We're searching for the share of K replaced by Cs that gives K6ZnSe4 (P6_3mc) a lattice parameter a of 10.68 Å, plus or minus 0.10 Å, by running PET-OMat-S in UPET at several settings. We can only run the calculation at a fixed set of settings, namely 0, 50, 83.3 and 100 %.

The first run, at 100 %, gives 11.07 Å.

So the opening run was at the edge of the range, and it gave too high a value. There is no room to go further out, which means every remaining candidate is on one side. We take 83.3 % next and get 11.02 Å.

Right direction, not far enough. So we continue to 0 % and get 10.28 Å.

Using a straight line through the two latest runs, we'd expect the target at about 45 %. We run the nearest setting, 50 %, and get 11.00 Å.

The search ends without a match. Settings 0 % and 50 % are neighbours, and the target of 10.68 Å lies between their results, but neither result is within the tolerance. The closer of the two is 50 %, at 11.00 Å. Drawing a straight line between the two results, the target would be reached at about 28 %.